Matching a target volume per atom within a set of crystals of space group I-4m2

Among 17 crystals of space group I-4m2, one with a volume per atom of 13.189 Å³, within 0.800 Å³, was searched for by calculating candidates one by one with r2SCAN in the unnamed code. Each candidate's mean atomic mass, known in advance, appears in the table below.

| candidate | mean atomic mass (u) |
|---|---|
| Ga3Sb2N | 78 |
| GaIn4As2P3 | 77 |
| MnAuSb | 125 |
| La3Ti2N3O4 | 52 |
| ZrTiNb2N4 | 48 |
| HfPtRuSi2 | 106 |
| Y2CuPSe2 | 72 |
| Si2Pb3C | 115 |
| Hf4CN2 | 108 |
| InAu2Pd | 154 |
| PdGe | 90 |
| VWO4 | 50 |
| InGeSbTe4 | 117 |
| TlAuTe2 | 164 |
| In2AuBiSe2 | 132 |
| CuPtTeS | 105 |
| La3Si2N3O4 | 48 |

Among crystals of space group I-4m2, a higher mean atomic mass has mostly gone with a larger volume per atom in earlier results. The search was guided by this relation. Starting with ZrTiNb2N4, we obtain a volume per atom of 10.785 Å³. Next, La3Ti2N3O4 was chosen for its higher mean atomic mass of 52 u, since the previous value was too low. It yields 13.320 Å³. Accordingly, this is the crystal being sought, found after two runs.